### A search over the thickness of a film with (10-10) faces for a target work function of MoN (P6_3/mmc)

At which thickness of a film with (10-10) faces does MoN (P6_3/mmc) attain a work function of 4.56 eV within 0.02 eV? I address this question with PBEsol in the unnamed plane-wave code. I could only run calculations at 4.9, 7.4, 9.8 and 12.3 Å, so the answer is restricted to these settings.

A first calculation at 12.3 Å results in 4.87 eV.

My first result, obtained at one limit of the settings, exceeded the target. With only one direction left to explore, I ran 7.4 Å next and obtained 4.81 eV.

The change was in the right direction yet too small. I move further, to 4.9 Å, and obtain 4.56 eV.

This is close enough to 4.56 eV to meet the tolerance, and I stopped there.